Objective: find the biaxial strain in the (001) plane at which the maximum zone-centre phonon frequency without LO shift of Pt3W (I4/mmm) reaches 169 cm⁻¹ within 1 cm⁻¹. Each run is a PET-OMat-S calculation in UPET 0.3.1. Runs are available only at the following settings: -2.25, -1.5, -0.75 and 0 %.

First run: setting −1.5 %, result 186 cm⁻¹. Since the value exceeds the target and a single point gives no slope, a run at −0.75 % follows. Result: 177 cm⁻¹. Assuming a linear dependence between the last two runs gives −0.08 %. The closest setting available, 0 %, yields 169 cm⁻¹. This meets the target within the tolerance, which concludes the search.